Which of the 10 crystals that contain strontium reaches an elastic constant C44 of 36.71 GPa, within 2.00 GPa? The candidates are calculated in turn with PBEsol, using VASP.

The table below lists the volume per atom of every candidate, taken from earlier calculations.

\begin{tabular}{lr}
\hline
candidate & volume per atom (Å³) \\
\hline
SrAs (P-62m) & 30.0 \\
SrCdF4 (P4/nmm) & 14.5 \\
SrSi2 (P4\_332) & 22.8 \\
Sr2HfPbO6 (Fm-3m) & 14.4 \\
SrMg2InSn (I4mm) & 27.3 \\
BaSrSn (half-Heusler) & 44.6 \\
SrCaNb2O6 (P4/mmm) & 12.8 \\
Sr2TiNbO6 (P4/mmm) & 12.4 \\
SrPdPtAs2 (P4/nmm) & 19.5 \\
Sr2IN (R-3m) & 26.2 \\
\hline
\end{tabular}

For crystals that contain strontium, earlier results indicate that a larger volume per atom mostly goes with a lower elastic constant C44, and the choice of candidates is guided by this. Starting with SrAs, the elastic constant C44 is found to be 29.89 GPa. The result falls short of the target. The next candidate therefore has a smaller volume per atom: SrMg2InSn (27.3 Å³), which gives 31.54 GPa. The last two results indicate, by a linear estimate, a volume per atom of roughly 18.8 Å³. Among those left, SrPdPtAs2 with 19.5 Å³ is nearest, and its result is 36.14 GPa. The result falls within the tolerance, and the search among the crystals stops here after three runs.